# Finding the strain along [0001] under uniaxial stress that gives Si5SnC6 (R3) a chosen density

The question is which strain along [0001] under uniaxial stress brings the density of Si5SnC6 (R3) to 4.184 g/cm³, within 0.007 g/cm³. Calculations with r2SCAN in VASP 6.6.1 answer it. The set of possible settings is limited to -3, -2, -1 and 0 %.

First setting: 0 %. Result: 4.105 g/cm³.
The value so far is too low. It is known that stretching a crystal usually lowers its density. This points to -1 %. The run there gave 4.138 g/cm³.
Fitting a straight line to the last two points puts the target at about -2.4 %. The run at -2 %, the nearest option, gives 4.171 g/cm³.
Right direction, too small a step. The next setting is -3 %. It yields 4.205 g/cm³.
The search finds no suitable setting. -3 % and -2 % are adjacent, and 4.184 g/cm³ lies between their results. Both miss the tolerance. The best of the two is -2 %, at 4.171 g/cm³. A linear estimate places the target at about -2.4 %.